At which pressure does the volume per atom of Mn2Fe2CoNi3 (P4mm) reach 10.329 Å³, within 0.040 Å³? Calculations with SevenNet-0 in SevenNet answer this. Calculations are available only at the following settings: 0, 5, 10 and 20 GPa.

We start at 0 GPa and obtain 10.875 Å³. The value so far is too high. Since pressure lowers the volume per atom, the next run moves to 5 GPa, which gives 10.528 Å³.

From the last two runs, a linear estimate gives about 7.9 GPa. The closest available setting, 10 GPa, yields 10.318 Å³. Here the result meets the tolerance, and the search ends.